Finding the strain along [001] under uniaxial stress that gives CaRuO3 (Pnma) the wanted density

To find the strain along [001] under uniaxial stress that brings the density of CaRuO3 (Pnma) to 5.43 g/cm³, within a tolerance of 0.01 g/cm³, a sequence of SevenNet-0 calculations was run with SevenNet. In practice this question can only be addressed at -4.5, -3, -1.5 and 0 %, since these are the only settings at which runs are possible.

Starting at -1.5 %, one obtains 5.37 g/cm³. The result so far was too low, and since stretching a crystal usually lowers its density, the next run used -4.5 %, which gave 5.43 g/cm³. This lies within the tolerance, and the search ended there.